**Finding a wanted Young's modulus among crystals of space group R3m that contain selenium**

This section looks for a Young's modulus of 31.87 GPa among 16 crystals of space group R3m that contain selenium, with a tolerance of 1.00 GPa. Calculations use PET-OMat-S+D3(BJ) in UPET and are done one by one. The volume per atom of each candidate is known from earlier calculations:

| candidate | volume per atom (Å³) |
|---|---|
| MgZn4Se4S | 22.61 |
| Hg7Se2S5 | 26.92 |
| BiPTe2Se | 27.24 |
| ScAsTeSe2 | 24.01 |
| In8TeSe6S | 29.73 |
| Cd4Te2SeS | 30.65 |
| Bi2Sb2Se3S3 | 26.11 |
| InBi3Te3Se3 | 30.05 |
| Cd3HgSe3S | 27.98 |
| Al4TeSe2S | 24.98 |
| TaCu3Te3Se | 23.81 |
| MgCdSe2 | 27.27 |
| YBiSe2S | 26.87 |
| Cd2TeSe | 31.64 |
| ScSb3Te2Se4 | 27.42 |
| Ga4TeSe2S | 24.93 |

Earlier results for crystals of space group R3m that contain selenium show that those with a larger volume per atom mostly have a lower Young's modulus. This guides the choice.

The first candidate is ScAsTeSe2. Its Young's modulus comes out at 72.11 GPa. The result exceeds the target. We move to Cd2TeSe, with a larger volume per atom of 31.64 Å³, and get 32.28 GPa. This meets the target of 31.87 GPa. The search ends here.